Target: a Debye temperature of 739.0 K within 10.0 K, among 12 crystals that contain oxygen. Each candidate is calculated in turn with SevenNet-l3i5 in SevenNet 0.13.0.

Values of volume per atom for the candidates, taken from earlier calculations:

| candidate | volume per atom (Å³) |
|---|---|
| NbAlO4 (P2_1/c) | 9.661 |
| ZnCdO2 (Pmc2_1) | 14.597 |
| AlAsO4 (P3_221) | 14.503 |
| BaSrHf2O6 (Fm-3m) | 14.528 |
| W3SeO12 (R-3) | 12.599 |
| HfRuPb2O6 (C2/m) | 13.381 |
| Ca3PbO (Pm-3m) | 23.256 |
| Mg3AlInO6 (R3m) | 11.820 |
| Li6AsPO8 (P23) | 10.346 |
| ZrHf2NbO8 (C2/m) | 12.781 |
| MgSc3ZnAlO8 (R3m) | 11.612 |
| AlInCdO4 (R3m) | 12.726 |

Earlier results for crystals that contain oxygen show that a larger volume per atom mostly goes with a lower Debye temperature. This guides the choice among the candidates.

1. The first candidate is ZrHf2NbO8, with a Debye temperature of 460.3 K.
2. Since the value is too low, the search moves to a smaller volume per atom: NbAlO4 (9.661 Å³), giving 732.3 K.

This crystal meets the target 739.0 K within the tolerance and ends the search after two runs.